Finding the pressure that gives CuIrMo2 (Pmm2) a target lattice parameter a

At which pressure does the lattice parameter a of CuIrMo2 (Pmm2) come to 2.6975 Å, within 0.0010 Å? To answer this, PET-OMAD-S calculations are run in UPET at several settings. The set of settings for which runs can be carried out is fixed to 0, 2, 4, 6 and 8 GPa.

A first run is made at 0 GPa. It gives 2.7009 Å. Because pressure usually shortens the lattice parameters, and the value so far is too high, the workflow moves to 2 GPa. This run gives 2.6939 Å. The target of 2.6975 Å lies between the results for 0 GPa and 2 GPa, which are neighbouring settings, but neither result is within the tolerance. The closest is 0 GPa, with 2.7009 Å. A straight line between the two results reaches the target at about 1.0 GPa.